The strain along [001] under uniaxial stress at which RbNbO3 (Amm2) reaches a given minimum direct gap

At what strain along [001] under uniaxial stress does the minimum direct gap of RbNbO3 (Amm2) come to 3.186 eV, within 0.020 eV? This is answered by calculations with r2SCAN, carried out in GPAW. Before these calculations, all structures were relaxed with a different method, PBEsol. The data set contains runs for -2.4, -1.2, 0, +1.2 and +2.4 %, and for no other settings.

The search starts at 0 %, where the result is 3.421 eV. The value is above the target, and a single run does not show the direction to take. A second run at -1.2 % gives 3.299 eV.

The last two runs define a straight line that meets the target at about -2.3 %. The nearest setting available is -2.4 %, where the calculation gives 3.186 eV. This is within the tolerance, and the search ends after three runs.